**Adjusting biaxial strain in the (10-10) plane to reach a target strain normal to the plane in Ni4Si3Ge (R3)**

Target for this search: a strain normal to the plane of -1.48 % for Ni4Si3Ge (R3), within 0.30 %, set by choosing the biaxial strain in the (10-10) plane. The runs are done with PBE in VASP 6.6.1. For now, the runs are limited to the settings -3, -1.5, +1.5 and +3 %.

A first run at -1.5 % comes out at 1.76 %. The value so far is too high. Because a crystal that is stretched in a plane usually gets thinner across it, the next run uses +1.5 %, which gives -1.50 %. This lies within the tolerance, so the search ends here.